Dependence of the effective hole mass of Se2C (Pa-3) on pressure

The search determines the pressure at which the effective hole mass of Se2C (Pa-3) reaches 0.952 mₑ to within 0.020 mₑ, using r2SCAN+rVV10 calculations in the unnamed plane-wave code. The runs are restricted to 0, 0.5, 1, 1.5 and 2 GPa.

Initially, at 1.5 GPa, the value is 0.899 mₑ.

The result falls short of the target, and a single run fixes no direction, so a trial at 1 GPa is made, giving 0.962 mₑ.

The target of 0.952 mₑ is thus met within the tolerance.